PBEsol+U calculations in SIESTA locate the pressure that gives CaTi2PbO6 (P4/mmm) a lattice parameter a of 5.495 Å, within 0.004 Å. We can run calculations only at 0, 2, 4 and 8 GPa.

At 0 GPa, the first run yields 5.531 Å. The current result is too high, and pressure usually shortens the lattice parameters. The search therefore tries 4 GPa next and obtains 5.493 Å. That result meets the tolerance, and the search ends after two runs. Between the calculated points, the value reaches exactly 5.495 Å at roughly 3.79 GPa.